**How the strain along [001] under uniaxial stress can be chosen to give DyAs (rock salt) a required volume per atom**

We wish to determine the strain along [001] under uniaxial stress that brings the volume per atom of DyAs (rock salt) to 24.714 Å³, to within 0.050 Å³. The calculations are made in UPET 0.3.1 with PET-OMat-S. The calculations can be carried out only at the following settings: -2.4, -1.2, 0, +1.2 and +2.4 %.

We begin at -2.4 % and obtain 24.218 Å³. The value so far is too low. We know that stretching a crystal usually gives it more volume, so the next setting to try is 0 %. It gives 24.683 Å³. This is within the tolerance of the target, so the search ends here after two runs.